Effective electron mass of HfTi3O8 (Cm) and the biaxial strain in the (001) plane required for a given value

This entry determines, by calculations with PBE in CP2K 2026.2, the biaxial strain in the (001) plane that brings the effective electron mass of HfTi3O8 (Cm) to 1.370 mₑ within 0.030 mₑ. Calculations are available at the following settings only: -2.25, -1.5, -0.75 and 0 %.

A first run at -0.75 % gives 1.025 mₑ.

This is too low, and a single run cannot show which way to move, so a second run is made at 0 %. It gives 0.724 mₑ.

From the last two runs, a linear estimate puts the target at about -1.61 %. At -1.5 %, the nearest setting to this, the result is 1.226 mₑ.

A linear estimate from the last two results places the target near -1.93 %. The closest setting that can be used is -2.25 %, which yields 1.359 mₑ.

The result meets the target within the tolerance, and the search stops here, after four runs.